# Matching a target band gap across films with (010) faces

For 15 films with (010) faces, r2SCAN+D3(BJ) calculations in the unnamed code determine the band gap one crystal at a time until one matches 3.6 eV within 0.2 eV.

From earlier calculations, the mean nearest-neighbour distance of every candidate is known:

\begin{tabular}{lrrr}
\hline
candidate & crystal structure & film & mean nearest-neighbour distance (Å) \\
\hline
TiSi2(010) & Fddd & 10.2 Å & 2.49 \\
Ba3MoO6(010) & C2/m & 6.0 Å & 2.11 \\
BaSe2(010) & C2/c & 12.0 Å & 2.69 \\
MgZnO2(010) & C2/m & 6.0 Å & 1.99 \\
ScTaO4(010) & P2/c & 5.7 Å & 1.91 \\
Zn2SiO4(010) & Pbam & 4.7 Å & 1.81 \\
ZrTiSi2(010) & Pmn2\_1 & 20.1 Å & 2.51 \\
ZnP2(010) & Pna2\_1 & 10.2 Å & 2.22 \\
Al2GaAsP2(010) & Imm2 & 7.8 Å & 2.35 \\
AlGaInAs3(010) & Imm2 & 6.2 Å & 2.48 \\
GaIn2AsP2(010) & Cc & 6.2 Å & 2.41 \\
SiGeSnN4(010) & P2\_1/m & 7.8 Å & 1.77 \\
YTaO4(010) & P2/c & 16.6 Å & 1.96 \\
Si2N2O(010) & – & 8 Å, N at the surface & 1.64 \\
Si6Sb2N4O3(010) & – & 8 Å, Sb at the surface & 1.75 \\
\hline
\end{tabular}

The search draws on a trend from earlier results: films with (010) faces with a larger mean nearest-neighbour distance mostly have a smaller band gap.

1. We start with SiGeSnN4(010), whose band gap comes out as 0.5 eV.
2. The result falls short of the target. We pick Si2N2O(010), with a smaller mean nearest-neighbour distance of 1.64 Å, and obtain 3.6 eV.

That matches the target of 3.6 eV within the tolerance, and the search ends after two runs.